**Finding the thickness of a film with (10-10) faces at which CuPtSn2 (P-3m1) reaches a chosen mean nearest-neighbour distance**

Using UPET 0.3.1 and PET-OMAD-S, we look for the thickness of a film with (10-10) faces at which the calculated mean nearest-neighbour distance of CuPtSn2 (P-3m1) equals 2.624 Å, allowing a deviation of 0.001 Å. The set of possible settings is fixed: runs can be made at 3.5, 7.1, 10.6 and 14.2 Å, but not at any other value.

The first calculation, at 7.1 Å, yields 2.612 Å. The result falls short of the target. To find out which way to move, we need a second run, at 14.2 Å, and this one gives 2.625 Å. Since the value now falls within the tolerance, no further runs are needed, and the search finishes after two runs.